## Finding the biaxial strain in the (010) plane that gives SiCO4 (P2_1) a chosen minimum direct gap

The aim is to find the biaxial strain in the (010) plane at which SiCO4 (P2_1) has a minimum direct gap of 7.145 eV, within 0.010 eV. The runs were made with r2SCAN in GPAW. For this question the available settings are 0, +0.8, +1.6 and +2.4 %. No other values can be computed.

A first run is made at +1.6 %. It gives 7.224 eV. The value is above the target, and a single run does not show which way to go. A second run at 0 % gives 7.377 eV.

The last two results, joined by a straight line, reach the target at about +2.43 %. A run at +2.4 %, the nearest setting, gives 7.146 eV. This is within the tolerance of the target, so the search ends after three runs.

For reference, all of these runs are collected in the following table in the order they were carried out.

```
strain (%)  minimum direct gap (eV)
1.6                           7.224
0                             7.377
2.4                           7.146
```